## Matching the maximum zone-centre phonon frequency without LO shift of ZrTiO4 (P-4m2) to a target by changing the pressure

The aim is to find the pressure at which ZrTiO4 (P-4m2) has a maximum zone-centre phonon frequency without LO shift of 694 cm⁻¹, to within 2 cm⁻¹. Calculations use PBEsol in VASP. The available settings are 0, 3, 6 and 12 GPa. No other settings can be run.

At 0 GPa, the first run gives 675 cm⁻¹. The first run used a setting at one end of the range. Its result was too low. Only settings on one side remain, so the next run uses 3 GPa. It gives 686 cm⁻¹. A straight line through the last two runs reaches the target at about 5.2 GPa. The nearest available setting is 6 GPa. It gives 695 cm⁻¹. This lies within the tolerance. The search stops here, after three runs.